# Minimum direct gap of ScAlGa2N4 (P3m1) as a function of pressure

Task: find the pressure at which ScAlGa2N4 (P3m1) has a minimum direct gap of 2.660 eV, give or take 0.030 eV. Each run uses PBE in VASP 6.6.1. We can only run the calculations at 0, 4, 8 and 16 GPa.

Run one, at 16 GPa, returns 2.899 eV. The first setting was the outermost one available. Its value was too high. So the remaining choices all lie on one side. We try 4 GPa next and obtain 2.507 eV.

From the last two runs, a linear estimate gives roughly 8.7 GPa. The closest setting we can use is 8 GPa. There the value is 2.648 eV. This is within the tolerance, so the search ends.